## Control of the ionisation energy of AlCl3 (single layer) through the biaxial strain in its plane

This section finds the biaxial strain in its plane that gives AlCl3 (single layer) an ionisation energy of 9.11 eV, within 0.01 eV. All runs used HSE06@PBE as implemented in GPAW 26.7.0. We took the structures from earlier relaxations with PBE. Only 0, +1, +2 and +3 % are available as settings for the runs.

The first run, at 0 %, gives 8.97 eV. Since the first run used an extreme setting and came out too low, the search could only continue in one direction. +2 % was next and gave 9.06 eV. A straight line through the last two runs points to about +3.1 %. The run at +3 %, the nearest setting, gives 9.11 eV. This is within the tolerance, and the search ends.